This search concerns Si3As3N (P6_3/m): which biaxial strain in the (0001) plane gives a volume per atom of 20.5 Å³, within 0.1 Å³? Each run is a PBEsol calculation in VASP. The settings available for the runs are -1.5, 0, +1.5 and +3 %, and no others.

We start at 0 % and get 20.2 Å³.

The value so far is too low. Since stretching a crystal usually gives it more volume, we move to +3 %, which gives 20.9 Å³.

Following a straight line through the two latest results, the target should lie near +1.3 %. The run at +1.5 %, the nearest setting, gives 20.5 Å³.

That result is close enough to the target of 20.5 Å³, and we stop after three runs.